Finding a crystal with a given ionisation energy among films that contain tin

To find which of 9 films that contain tin reaches an ionisation energy of 4.6 eV within 0.1 eV, candidates are calculated in turn with TPSS in VASP 6.6.1. The calculations start from structures that had previously been relaxed with PBE. The table below gives the band gap of each candidate, taken from earlier calculations.

```
candidate,crystal structure,film,band gap (eV)
Ge2SnTe3(010),Cm,6.5 Å,0.6
SnC(11-20),wurtzite,"5.4 Å, H-capped",3.0
Hf2Sn3O10(110),–,"7 Å, Hf at the surface",1.9
Zr2SnO6(010),–,"8 Å, Sn at the surface",1.8
SnS2(001),Fd-3m,13.2 Å,1.0
SrSnN2(100),P4/nmm,4.0 Å,0.5
SnPb2S3(010),P2_1/m,8.4 Å,1.5
SiSn(100),Pmma,"10.5 Å, H-capped",0.9
SnO2(110),–,"7 Å, Sn at the surface",1.7
```

Among films that contain tin, a larger band gap has mostly gone together with a higher ionisation energy in earlier results, and the search uses this as a guide.

1. Starting with SnC(11-20), we obtain 5.0 eV.
2. Since the last result is too high, Hf2Sn3O10(110) is chosen next for its smaller band gap of 1.9 eV. The calculation gives 6.1 eV.
3. The result for Hf2Sn3O10(110) moved away from the target, contrary to the rule of thumb, so the band gap is evidently not all that counts. The search continues. Since the last result is too high, SiSn(100) is chosen next for its smaller band gap of 0.9 eV. The calculation gives 4.6 eV.

This is the crystal the search was looking for, so no further candidates need to be checked.